Goal: pick, from 11 crystals that contain molybdenum, a crystal with a density of 4.3 g/cm³ within 0.3 g/cm³. The density comes from PBE runs in the unnamed code, one candidate at a time.

The table below lists the known mean atomic mass of each candidate.

| candidate | mean atomic mass (u) |
|---|---|
| OsMo2 (P6/mmm) | 127.38 |
| GaMo (P2_13) | 82.84 |
| MoH6 (Fm-3m) | 14.57 |
| Mo2S (P6/mmm) | 74.65 |
| Cd2Mo (antifluorite) | 106.92 |
| KNbMo3 (P4mm) | 83.97 |
| MoSb (P2_13) | 108.86 |
| Mg6MoBi (Amm2) | 56.34 |
| Mo2H5 (F-43m) | 28.13 |
| W2Mo (rutile) | 154.54 |
| MoTe2 (fluorite) | 117.05 |

Earlier results show a trend within crystals that contain molybdenum. A higher mean atomic mass mostly comes with a higher density, which points to the next candidate.

1. The first calculation, for W2Mo, returns a density of 12.8 g/cm³.
2. Above target. Next comes Mo2H5, with a lower mean atomic mass (28.13 u), and the result is 6.6 g/cm³.
3. That is too high, so the next candidate has a lower mean atomic mass: MoH6, at 14.57 u. It gives 4.4 g/cm³.

This crystal fits the target of 4.3 g/cm³, and the search stops here.